To find the biaxial strain in the (001) plane at which the minimum direct gap of HfTiO4 (C2/m) comes to 3.329 eV, give or take 0.020 eV, I did a series of PBE runs in CP2K. Structure relaxation was done earlier with PBEsol, and I kept those structures here. The only settings available for runs are 0, +1.5, +3 and +4.5 %.

Starting at 0 %, I get 3.465 eV. The next run uses +3 % and gives 3.216 eV. I chose it because the first run, made at the extreme setting, gave a result that was too high, so only settings on one side were left.

By a straight line through the two latest results the target lies at about +1.6 %. At +1.5 %, the closest available, I get 3.341 eV. This meets the target of 3.329 eV within the tolerance, and I stopped after three runs.